**The elastic constant C44 across crystals of space group I4/mmm that contain oxygen: a search for a set value**

The aim is to identify, among 11 crystals of space group I4/mmm that contain oxygen, a crystal whose elastic constant C44 is 22 GPa within 4 GPa. Candidates are calculated sequentially with PBEsol, using VASP. Values of formation energy for the candidates, as obtained in earlier calculations, are collected below.

```json
[
  {"candidate": "Mg6CdO7", "formation energy (eV/atom)": -2.514},
  {"candidate": "K2SrNb2O7", "formation energy (eV/atom)": -2.749},
  {"candidate": "Mg6HgO7", "formation energy (eV/atom)": -2.357},
  {"candidate": "Mg6ZnO7", "formation energy (eV/atom)": -2.620},
  {"candidate": "RbO2", "formation energy (eV/atom)": -0.858},
  {"candidate": "Ba2SnO4", "formation energy (eV/atom)": -2.451},
  {"candidate": "Ca4Bi2O", "formation energy (eV/atom)": -1.580},
  {"candidate": "Ca4P2O", "formation energy (eV/atom)": -1.730},
  {"candidate": "Rb2NiO2", "formation energy (eV/atom)": -1.138},
  {"candidate": "CsAuO", "formation energy (eV/atom)": -0.872},
  {"candidate": "K2NiO2", "formation energy (eV/atom)": -1.165}
]
```

Within crystals of space group I4/mmm that contain oxygen, earlier results associate a higher formation energy mostly with a lower elastic constant C44, which guides the choice. The first candidate is Rb2NiO2, with a calculated elastic constant C44 of 9 GPa. Since the value falls short of the target, the search moves to a lower formation energy and takes K2NiO2 (−1.165 eV/atom). Its result is 12 GPa. The result is too low. The next candidate therefore has a lower formation energy: Ca4Bi2O, at −1.580 eV/atom, which gives 24 GPa. This lies within the tolerance, which identifies this crystal as the one sought.